The target is a transverse speed of sound of 3.1 km/s, within 0.1 km/s, and the candidates are 16 crystals of two elements. Calculations with MACE-MPA-0 in MACE 0.3.16 are run for one candidate after another.

The following table gives the mean nearest-neighbour distance of the candidates, as obtained in earlier calculations.

```
candidate     structure  mean nearest-neighbour distance (Å)
Co4Pd            I4/mmm                               2.4783
MoP2               Pa-3                               2.3091
Ni3Au        Cu3Au type                               2.6170
NbRu             P4/mmm                               2.7638
CuIr            WC type                               2.6501
InSb          rock salt                               3.0578
PtBi          NiAs type                               2.8513
Bi5Sb3              R3m                               3.0255
Al4Ni3               Cm                               2.4457
SnO2               Pbca                               2.0697
Cu2Pt3            P-3m1                               2.5252
Si9Ge               R3m                               2.3692
Ir2Sb      antifluorite                               2.6141
PdPt3        Cu3Au type                               2.8009
PdMo3        Cu3Au type                               2.8059
SiC         zinc blende                               1.8994
```

The choice of candidates is guided by earlier results for crystals of two elements: there, a larger mean nearest-neighbour distance mostly comes with a lower transverse speed of sound. For the first candidate, Ni3Au, the calculation gives 2.5 km/s. The last result falls short of the target, so Co4Pd is calculated next, with a smaller mean nearest-neighbour distance of 2.4783 Å. It gives 3.1 km/s. This value matches 3.1 km/s within the tolerance, so this crystal is the one that was looked for.